# Searching crystals of space group I4/mmm for a crystal with a given maximum atomic spin moment

This report follows a search among 11 crystals of space group I4/mmm. The target is a maximum atomic spin moment of 4.2 μB within 0.2 μB, and we calculate each candidate with PBE+U in VASP 6.6.1.

For each candidate, the volume per atom is already known from earlier calculations:

```json
[
  {"candidate": "Rb2NaCoF6", "volume per atom (Å³)": 15.71},
  {"candidate": "Sr5Fe2WO10", "volume per atom (Å³)": 14.72},
  {"candidate": "Sr4Ti2MnO10", "volume per atom (Å³)": 12.80},
  {"candidate": "Ba2CrWO6", "volume per atom (Å³)": 14.28},
  {"candidate": "CaV2F8", "volume per atom (Å³)": 12.37},
  {"candidate": "Gd2Ga10Ni", "volume per atom (Å³)": 18.92},
  {"candidate": "EuCr4Al8", "volume per atom (Å³)": 15.91},
  {"candidate": "La4Ni3O10", "volume per atom (Å³)": 12.38},
  {"candidate": "Li2La2V3O10", "volume per atom (Å³)": 11.83},
  {"candidate": "Lu3Mn2O7", "volume per atom (Å³)": 12.13},
  {"candidate": "Ba3V2O7", "volume per atom (Å³)": 14.46}
]
```

Among crystals of space group I4/mmm, a larger volume per atom mostly goes with a larger maximum atomic spin moment, according to earlier results. The search uses this to pick candidates. The search begins with CaV2F8. Its maximum atomic spin moment is 1.9 μB. We are below the target and move to a larger volume per atom: Sr5Fe2WO10, at 14.72 Å³, yields 4.1 μB. This is the crystal in question, and the search ends after two runs.